Calculations with PBEsol in VASP show at which biaxial strain in the (001) plane the mean nearest-neighbour distance of HfTiSiC (Pmn2_1) comes to 2.198 Å, within 0.004 Å. Only the settings -2.4, -1.2, 0, +1.2 and +2.4 % are available for runs.

A first run at 0 % gives 2.218 Å. A value that is too high calls for a change of setting. Since stretching a crystal usually moves its atoms apart, the change went toward −2.4 %. This gave 2.181 Å. By a linear estimate from the last two runs, the target lies near −1.3 %. The closest setting is −1.2 %. Its result is 2.199 Å. This is within the tolerance, and the search ends.

The runs are collected below in the order in which they were done.

| strain (%) | mean nearest-neighbour distance (Å) |
|---|---|
| 0 | 2.218 |
| −2.4 | 2.181 |
| −1.2 | 2.199 |